This search covers 12 crystals that contain copper. The target is a formation energy of −1.8244 eV/atom, within 0.0800 eV/atom, and each candidate gets its own SevenNet-0 run in SevenNet 0.13.0. Known values of the mean atomic mass for the candidates:

```json
[
  {"candidate": "Cu7Ir (P-6m2)", "mean atomic mass (u)": 79.6},
  {"candidate": "TiCu (P4/mmm)", "mean atomic mass (u)": 55.7},
  {"candidate": "FeCu2SiTe4 (Fmm2)", "mean atomic mass (u)": 90.2},
  {"candidate": "InCuPCl (P-6m2)", "mean atomic mass (u)": 61.2},
  {"candidate": "Fe2Co3Cu3 (P4mm)", "mean atomic mass (u)": 59.9},
  {"candidate": "Cu2GeS3 (Cc)", "mean atomic mass (u)": 49.3},
  {"candidate": "YCuO3 (cubic perovskite)", "mean atomic mass (u)": 40.1},
  {"candidate": "SrTiCuO4 (I4mm)", "mean atomic mass (u)": 37.6},
  {"candidate": "Al2CuIr (P3m1)", "mean atomic mass (u)": 77.4},
  {"candidate": "GaCuO2 (P6_3/mmc)", "mean atomic mass (u)": 41.3},
  {"candidate": "ZrZnCu2Se4 (I-42m)", "mean atomic mass (u)": 74.9},
  {"candidate": "Cu2TeSe (P-6m2)", "mean atomic mass (u)": 83.4}
]
```

Among crystals that contain copper, mean atomic mass and formation energy mostly rise together: a higher mean atomic mass tends to mean a higher formation energy. This guides our choice.

For Al2CuIr, the first candidate, the formation energy is −0.2030 eV/atom.

Since the result is too high, the next candidate has a lower mean atomic mass: YCuO3, at 40.1 u, giving −1.8321 eV/atom.

This crystal is the one we were looking for.